Problem: for HfSi2N4 (R3m), which biaxial strain in the (11-20) plane brings the mean nearest-neighbour distance to 1.887 Å within 0.001 Å? Each trial is a GFN1-xTB calculation in tblite 0.8.0. The available settings are limited to -3, -2, -1 and 0 %.

Run 1, at -3 %, gives 1.870 Å.
With the value too low and given that stretching a crystal usually moves its atoms apart, the search moves to -2 %. Result: 1.878 Å.
By a straight line through the last two runs, the target lies at about -0.9 %. Running -1 %, the closest available, yields 1.887 Å.
This lies within the tolerance, so the search ends after three runs.